This part records a search among 10 crystals that contain sulfur for a band gap of 6.32 eV, within 0.10 eV. Each candidate was calculated on its own with DD-RSH-CAM in VASP 6.6.1. The geometries were relaxed with r2SCAN+D3(BJ) in a separate step before I ran these calculations.

I already had the mean atomic mass of each candidate. The list follows.

```
candidate            mean atomic mass (u)
SnS2 (CdI2 type)                     60.9
InS (C2/m)                           73.4
BeS (P-3m1)                          20.5
PH2C8SF3 (P-1)                       14.5
H4CSN2 (Pnma)                         9.5
Ga3InS4 (Cm)                         56.5
H2C5S2BrN2 (P2_1/c)                  19.5
H2C9S2N2Cl2 (P-1)                    16.1
H3C3S (P2_1/c)                       10.2
H5C9SClO (P-1)                       11.6
```

The choice of candidates follows earlier results for crystals that contain sulfur: there, those whose mean atomic mass is higher mostly have a band gap that is smaller.

The first candidate was PH2C8SF3. Its band gap came out as 3.03 eV. Since the result was too low, the next candidate needed a lower mean atomic mass. I chose H4CSN2, with 9.5 u, and got 6.30 eV. With this result within the tolerance, the search is over after two runs, and this is the crystal I was after.